Finding a target band gap among crystals that contain silicon

Among 14 crystals that contain silicon, one is sought with a band gap of 0.917 eV, within 0.100 eV. Since each band gap must be calculated with PBEsol in SIESTA, the candidates are taken one by one. Before the present calculations, all structures were relaxed with PBE.

The mean atomic mass is already known for each candidate and is listed below.

```
candidate            mean atomic mass (u)
HfSi2N4 (I-42d)                      41.5
BaLi2Si4 (Ima2)                      37.6
Ti4NiPt3Si4 (P-43m)                  79.0
Ti2VWSi4 (Pmm2)                      55.4
SiGeO4 (Cmmm)                        27.5
Ta2WSi6 (C222)                       79.4
Si5Ge (Amm2)                         35.5
Pd6SiGe2 (P-62m)                     90.2
Ti2CrSi6 (C222)                      35.1
VInSi2S2 (P4mm)                      47.7
Si3N4 (P6_3/m)                       20.0
Si7SnC8 (P3m1)                       25.7
Si4Ge (R-3m)                         37.0
Co2NiRuSi8 (P4/mmm)                  41.9
```

Among crystals that contain silicon, a higher mean atomic mass has mostly been found together with a smaller band gap in earlier results. The search makes use of this. The search opens with Pd6SiGe2. Its band gap is 0.000 eV. Since the value lies below the target, Ti4NiPt3Si4 follows, with its lower mean atomic mass of 79.0 u. It yields 0.851 eV. The result falls within the tolerance, and the search among the crystals stops here after two runs.